**Crystals with the rock-salt structure: picking one by its minimum direct gap**

Out of 11 crystals with the rock-salt structure, we look for one with a minimum direct gap of 4.69 eV, within 0.20 eV, and compute the minimum direct gap one candidate at a time with SCAN in VASP 6.6.1. We start with what we have, the mean atomic mass of every candidate:

```
candidate  mean atomic mass (u)
KCl                          37
LiF                          13
KI                           83
NaBr                         51
CsI                         130
NaCl                         29
NaF                          21
BaTe                        132
AgI                         117
MgO                          20
SrTe                        108
```

Earlier results for crystals with the rock-salt structure show that those with a higher mean atomic mass mostly have a smaller minimum direct gap. We use that to pick which candidate to try. We start with NaF, and its minimum direct gap comes out at 7.37 eV. That is too high, so we pick a crystal with a higher mean atomic mass: KI, at 83 u, which gives 4.56 eV. That is the one we want, so we stop the search after two runs.